Finding the biaxial strain in the (0001) plane that gives ScAlO3 (R32) a chosen strain normal to the plane

The aim is to find the biaxial strain in the (0001) plane at which ScAlO3 (R32) has a strain normal to the plane of 1.665 %, within 0.200 %. The runs were made with rigid-ion Morse in LAMMPS 22 Jul 2025. Only the settings -2, -1, +1 and +2 % are available for runs.

At +2 %, the first run yields -1.609 %. Here the value is too low, and a crystal that is stretched in a plane usually gets thinner across it. This points to +1 % as the next setting, which yields -0.815 %. Following a straight line through the last two runs, the target lies near -2.1 %. The next run uses -2 %, the nearest setting, and gives 1.680 %. The target, 1.665 %, is reached within the tolerance, so the search ends.